### Picking out one of the crystals that contain fluorine by its band gap

This search asks which of 8 crystals that contain fluorine reaches a band gap of 3.15 eV, within 0.20 eV. We use PBEsol in Quantum ESPRESSO and calculate one candidate at a time.

For each candidate, the formation energy is known from previous calculations. These values are collected here.

```json
[
  {"candidate": "Li2NF", "structure": "P-6m2", "formation energy (eV/atom)": -1.6088},
  {"candidate": "Ga4N3F3", "structure": "Cm", "formation energy (eV/atom)": -1.1431},
  {"candidate": "CaPbF4", "structure": "R-3m", "formation energy (eV/atom)": -3.1394},
  {"candidate": "K2SnF6", "structure": "P-3m1", "formation energy (eV/atom)": -2.7492},
  {"candidate": "RbBe2BO3F2", "structure": "R32", "formation energy (eV/atom)": -2.8787},
  {"candidate": "ZrSiN2F2", "structure": "Fdd2", "formation energy (eV/atom)": -2.0595},
  {"candidate": "AlF3", "structure": "R-3c", "formation energy (eV/atom)": -3.5608},
  {"candidate": "Ba4Cl5F3", "structure": "P-43m", "formation energy (eV/atom)": -2.9661}
]
```

A useful guide here comes from earlier results for crystals that contain fluorine. In these, a higher formation energy is mostly found together with a smaller band gap, and we chose candidates accordingly.

1. First we calculate RbBe2BO3F2, which gives 6.08 eV.
2. That lies above the target, so we move to Li2NF, which has a higher formation energy of −1.6088 eV/atom. The calculation gives 0.00 eV.
3. Drawing a straight line through the last two results, we expect the target near a formation energy of −2.2667 eV/atom. The closest remaining candidate is ZrSiN2F2 (−2.0595 eV/atom), which yields 3.02 eV.

That matches the target of 3.15 eV, and so this crystal is the one sought. The search took three runs in total.